Screening crystals that contain scandium for a target band gap

We look among 9 crystals that contain scandium for one with a band gap of 1.175 eV, within 0.100 eV. The candidates are calculated one after the other with r2SCAN, using VASP. The geometries were not relaxed with the method used here but beforehand with PBEsol. The mean atomic mass of each candidate is known already. The values are these:

```
candidate,structure,mean atomic mass (u)
Y2Sc3InN6,P3m1,43
YScInN3,Pmmm,48
Ca2ScMnBi4,P-4m2,127
ScNbO4,Pmn2_1,34
SrSc2ZrO6,R32,36
ScHf4AlN2,P-6m2,102
Na3ScF6,P2_1/c,23
Sc6AlInN8,P-42m,33
YSc2Ga3N6,P3m1,39
```

Within crystals that contain scandium, earlier calculations suggest that a higher mean atomic mass usually comes with a smaller band gap. That tendency guides which candidate is tried next. Starting with Y2Sc3InN6, we obtain a band gap of 0.813 eV. As the result lies below the target, the next choice is YSc2Ga3N6, with a lower mean atomic mass of 39 u. It gives 1.169 eV. The result fits the target, so this is the crystal in question. In all, two runs were made.